Among 11 crystals of space group P-1 that contain oxygen, I looked for one with a density of 5.628 g/cm³, within 0.200 g/cm³, calculating one at a time with r2SCAN in VASP. Below is the mean atomic mass of each candidate, which was known beforehand.

| candidate | mean atomic mass (u) |
|---|---|
| ZrHfSn2O8 | 52.93 |
| Li2VWO4 | 39.08 |
| TiSi2GeO8 | 25.39 |
| Rb4SiO4 | 48.22 |
| CaMg5W2O12 | 36.06 |
| NaP3H2O9 | 17.46 |
| MgGe2O5 | 31.20 |
| CaGe2O5 | 33.17 |
| SrGe2O5 | 39.11 |
| BaGe2O5 | 45.32 |
| SiGeS4O12 | 23.39 |

Earlier results for crystals of space group P-1 that contain oxygen show that those with a higher mean atomic mass mostly have a higher density as well, so I used that to guide the choice.

I started with MgGe2O5, which gave 5.116 g/cm³. With the result too low, CaMg5W2O12 came next because of its higher mean atomic mass (36.06 u). It gave 5.499 g/cm³. Since this is within the tolerance, this crystal is the answer, found after two runs.